**A scan over the biaxial strain in its plane to reach a wanted maximum zone-centre phonon frequency without LO shift for SnS2 (single layer)**

We want to find the biaxial strain in its plane that brings the maximum zone-centre phonon frequency without LO shift of SnS2 (single layer) to 335 cm⁻¹, give or take 1 cm⁻¹, using PBE in Quantum ESPRESSO. Runs can be done at 0, +0.75, +1.5 and +3 %, but not at any setting in between or beyond.

At 0 %, the first result is 345 cm⁻¹.

The first run used the setting at one end of the range, and its value came out too high. That leaves only settings on one side, so the next run uses +1.5 %. It gives 335 cm⁻¹.

That meets the target of 335 cm⁻¹. The search is complete after two runs.